At which share of Al replaced by Sb does AlRu (CsCl type) attain a distance to the site's neighbours of 2.608 Å, to within 0.002 Å? This was determined from optB88-vdW calculations performed with Quantum ESPRESSO. Calculations are available only at the following settings: 0, 6.25, 12.5 and 25 %.

An initial calculation at 6.25 % yields 2.637 Å. This lies above the target. A second run at 12.5 %, needed to determine the direction of change, yields 2.652 Å.

Since the last step increased the deviation, we turned to the other side, at 0 %, which gives 2.607 Å. This lies within the tolerance of the target value, and the search therefore stops here.